## On the dependence of the minimum direct gap of MoTeSe (P-6m2) on biaxial strain in the (0001) plane

Calculations with r2SCAN, run in GPAW 26.7.0, are used to locate the biaxial strain in the (0001) plane at which the minimum direct gap of MoTeSe (P-6m2) comes to 0.55 eV, with a tolerance of 0.02 eV. The crystal structures had been relaxed beforehand with PBE+D3(BJ). Calculations are available at -1, 0, +1 and +2 % and at no other settings.

The first run, at 0 %, gives 0.67 eV.
The value exceeds the target, but one run alone does not reveal which way the setting should change. A second run at +2 % gives 0.46 eV.
A linear estimate from the last two results puts the target near +1.1 %. The closest setting that can be used is +1 %, where the result is 0.56 eV.
That is close enough to the target of 0.55 eV, so no further run is needed.

For reference, the table below lists every run in the sequence in which it was made.

```
strain (%)  minimum direct gap (eV)
0                              0.67
2                              0.46
1                              0.56
```